Among 10 crystals of space group P4/mmm, one with a Fermi velocity of 2.6 ×10⁵ m/s, within 0.2 ×10⁵ m/s, is sought. Candidates are calculated one at a time with RPBE in VASP 6.6.1. Each candidate's volume per atom is known from earlier calculations and appears in the following table.

```json
[
  {"candidate": "AlGaCo2", "volume per atom (Å³)": 12.069},
  {"candidate": "TiAl", "volume per atom (Å³)": 16.586},
  {"candidate": "PtIrSi2", "volume per atom (Å³)": 14.202},
  {"candidate": "Ti2MnIr", "volume per atom (Å³)": 14.317},
  {"candidate": "RhMo", "volume per atom (Å³)": 14.980},
  {"candidate": "GaInTe2", "volume per atom (Å³)": 29.832},
  {"candidate": "Ti2MnRh", "volume per atom (Å³)": 14.287},
  {"candidate": "AgSbSe2", "volume per atom (Å³)": 24.797},
  {"candidate": "Al2PtIr", "volume per atom (Å³)": 14.504},
  {"candidate": "MnFe3", "volume per atom (Å³)": 11.525}
]
```

For crystals of space group P4/mmm, earlier results show that the Fermi velocity is mostly higher when the volume per atom is larger, so the next candidate is chosen with that in mind. Al2PtIr comes first. Its Fermi velocity is 8.6 ×10⁵ m/s. The result is too high. Next is MnFe3, whose volume per atom is smaller at 11.525 Å³, and it gives 2.7 ×10⁵ m/s. Its result matches the target of 2.6 ×10⁵ m/s within the tolerance, and the search stops after two runs.